## Finding the biaxial strain in the (0001) plane that gives Al2AsP (R3m) its target mean nearest-neighbour distance

We want the biaxial strain in the (0001) plane at which the mean nearest-neighbour distance of Al2AsP (R3m) comes to 2.4018 Å, give or take 0.0008 Å, and we are finding it with PET-OMat-S in UPET. Only -1, -0.5, 0, +0.5 and +1 % are open to us as settings for the runs.

We started at 0 % and got 2.4098 Å. Our current value is too high, and stretching a crystal usually moves its atoms apart. That tells us which side to search, so the next setting was −1 %, giving 2.4016 Å. This is close enough to the target of 2.4018 Å, and we stop after two runs.